For ZrTiPb2O6 (Pmm2), the biaxial strain in the (010) plane was sought at which the calculated volume per atom equals 13.72 Å³ within 0.01 Å³. All runs used PBEsol in Quantum ESPRESSO. At 0, +0.5, +1 and +1.5 %, and at no other setting, runs could be performed.

A value of 13.54 Å³ is obtained in the first run, at 0 %. So far the result is too low, and stretching a crystal usually gives it more volume. The search therefore moves to +0.5 %, where the value is 13.63 Å³. The linear estimate based on the last two runs is about +1.00 %. Running at the nearest available setting, +1 %, yields 13.72 Å³. The result meets the target of 13.72 Å³ within the tolerance, which ends the search.